# Which of the films with (11-20) faces has the wanted surface energy

Among 13 films with (11-20) faces, I searched for one with a surface energy of 0.885 J/m², to within 0.060 J/m², calculating candidates one by one with PET-MAD-S 1.6 in UPET.

For reference, here is the mean nearest-neighbour distance of every candidate from earlier calculations.

| candidate | crystal structure | film | mean nearest-neighbour distance (Å) |
|---|---|---|---|
| Ca2N(11-20) | R-3m | 7.2 Å | 2.22 |
| Zn4CdSeS4(11-20) | R3m | 3.9 Å | 2.28 |
| LiAgF2(11-20) | P6_3/mmc | 5.9 Å | 2.00 |
| InAuSn(11-20) | R-3m | 9.3 Å | 2.82 |
| BeGeAs2(11-20) | P3m1 | 3.8 Å | 2.23 |
| GaInN2(11-20) | R3m | 10.1 Å | 1.96 |
| CdHgSeS(11-20) | P3m1 | 6.4 Å | 2.50 |
| IrRu(11-20) | R-3m | 8.1 Å | 2.57 |
| Al4PN3(11-20) | P3m1 | 6.5 Å | 1.88 |
| Al2CuSiN4(11-20) | P-6m2 | 7.9 Å | 1.81 |
| K4BeAsP(11-20) | R3m | 5.7 Å | 2.62 |
| Ca2P(11-20) | R-3m | 14.6 Å | 2.78 |
| KInS2(11-20) | R-3m | 5.8 Å | 2.66 |

For films with (11-20) faces, earlier results suggest that the surface energy is mostly lower when the mean nearest-neighbour distance is larger. I pick the next candidate with this in mind. The first run, on Al2CuSiN4(11-20), gives 1.703 J/m². The result is too high. Next is Ca2N(11-20), whose mean nearest-neighbour distance is larger at 2.22 Å, and it gives 0.871 J/m². This crystal meets the target within the tolerance, and I stopped after two runs.